Which of these 12 crystals that contain lithium has a Debye temperature of 175.5 K, within 20.0 K? The Debye temperature is calculated with PET-OMAD-S in UPET, one candidate at a time.

Here is the mean atomic mass of every candidate, known beforehand:

\begin{tabular}{lr}
\hline
candidate & mean atomic mass (u) \\
\hline
SrLi3 (Fm-3m) & 27.11 \\
LiGaO2 (R-3m) & 27.17 \\
LiCdAs (half-Heusler) & 64.76 \\
LiGa3 (Cu3Au type) & 54.03 \\
LiGa2CuTe4 (I-4) & 90.04 \\
Li3AgBr4 (Pm-3m) & 56.04 \\
Li7Ge2 (Cmmm) & 21.54 \\
LiNi2P2 (I4/mmm) & 37.25 \\
LiHg (CsCl type) & 103.77 \\
LiAlC (P6\_3/mmc) & 15.31 \\
Li2CuSb (P6\_3/mmc) & 49.80 \\
Li4Ag2PbBi (R3m) & 82.46 \\
\hline
\end{tabular}

In earlier results for crystals that contain lithium, the ones with a higher mean atomic mass have mostly had a lower Debye temperature. We use this to pick the next candidate.

We start with Li2CuSb, which gives 317.4 K. Too high. We move to a higher mean atomic mass and try LiCdAs (64.76 u), which gives 278.4 K. The result is above the target, so the next candidate should have a higher mean atomic mass. LiGa2CuTe4, with 90.04 u, comes out at 198.1 K. A straight line through the last two results puts the target at a mean atomic mass of about 97.15 u. Of the crystals left, LiHg comes nearest (103.77 u) and gives 166.7 K. That matches the target of 175.5 K, so the search ends here.